Searching crystals that contain antimony for a given bulk modulus

One of 16 crystals that contain antimony is to be found whose bulk modulus is 64.26 GPa, to within 2.00 GPa. PET-OMat-S calculations in UPET treat one candidate at a time.

Known volumes per atom of the candidates, from earlier calculations:

| candidate | structure | volume per atom (Å³) |
|---|---|---|
| Al4Sb3As | P3m1 | 28.508 |
| Al5SbAs3P | Cm | 24.158 |
| AlGaIn2Sb3As | Pmm2 | 31.519 |
| AlBSbAs | Pc | 21.206 |
| Fe2Pt2SnSb | R3m | 19.579 |
| Ca2Pb3Sb3 | P-4m2 | 29.431 |
| TiAl2GaSb2As2 | P-4m2 | 27.175 |
| Fe3Sb | Cu3Au type | 13.647 |
| Ga3InSb4 | I-42m | 31.556 |
| Ga5BiSb4 | Cm | 30.734 |
| Al2InSb3 | P3m1 | 32.234 |
| GaIn2SbAs2 | Cm | 29.691 |
| AlGa5Sb3As2P | Pm | 26.266 |
| Al2Ga2SbAs2P | Aem2 | 24.401 |
| Al3GaSbAs3 | Imm2 | 25.203 |
| AlGa4Sb2As3 | R3m | 26.337 |

In earlier results for crystals that contain antimony, volumes per atom and bulk moduli mostly move in opposite directions. A larger volume per atom thus suggests a lower bulk modulus. The first candidate is Al2InSb3. Its bulk modulus comes out as 44.65 GPa. Since the value is too low, the next candidate has a smaller volume per atom: TiAl2GaSb2As2, with 27.175 Å³. Result: 54.15 GPa. The last two results give a linear estimate of about 21.791 Å³ for the volume per atom. Among the rest, AlBSbAs (21.206 Å³) is nearest. It gives 68.42 GPa. Drawing a straight line through the last two results gives a volume per atom of about 22.946 Å³. The closest remaining crystal is Al5SbAs3P, at 24.158 Å³, with 65.26 GPa. The search is over: this is the crystal sought. Total: four runs.